Among 12 films that contain silicon, we looked for a work function of 4.66 eV to within 0.02 eV, calculating one candidate at a time with PBE in GPAW.

The table below lists the mean nearest-neighbour distance of each candidate, taken from earlier calculations.

```
candidate,crystal structure,film,mean nearest-neighbour distance (Å)
CoSi2(11-20),CdI2 type,7.0 Å,2.269
WMoSi4(010),Cmmm,3.9 Å,2.514
Ti2Si3Ge(100),C2,8.5 Å,2.557
TiPdSi2(100),Pmn2_1,5.9 Å,2.509
W2MoSi6(001),C222,19.9 Å,2.530
NiPtSiGe(010),Pmc2_1,18.0 Å,2.365
SiC(10-10),NiAs type,10.0 Å,2.005
NbWSi4(100),C2/m,16.1 Å,2.602
BaSr2Si3(100),–,"8 Å, Sr at the surface",2.890
TiSi2(001),Cmcm,3.6 Å,2.457
Co2CuPdSi4(010),–,"12 Å, Pd at the surface",2.314
PdSi(001),Pnma,9.3 Å,2.444
```

Among films that contain silicon, a larger mean nearest-neighbour distance had mostly gone with a smaller work function in earlier results, and we chose candidates accordingly. For TiSi2(001), the first candidate, the result was 4.32 eV. Since the result was too low, we chose Co2CuPdSi4(010), with a smaller mean nearest-neighbour distance (2.314 Å). Its result was 4.24 eV. For Co2CuPdSi4(010), the value moved away from the target, which showed that the mean nearest-neighbour distance was not the only factor. We carried on with the search. Since the result was too low, we chose CoSi2(11-20), with a smaller mean nearest-neighbour distance (2.269 Å). Its result was 4.66 eV. This was the crystal we were looking for, so the search ended after three runs.